The question is at which pressure the lattice parameter a of AlCo (CsCl type) reaches 2.820 Å, within 0.002 Å. Calculations with PBE in Quantum ESPRESSO 7.5 answer it. Calculations are available only at 0, 1.5, 3 and 6 GPa.

Starting at 3 GPa, the result is 2.834 Å.
It is known that pressure usually shortens the lattice parameters. As the current value is too high, the next run uses 6 GPa and gives 2.820 Å.
The search thus ends after two runs, the target of 2.820 Å being met within the tolerance.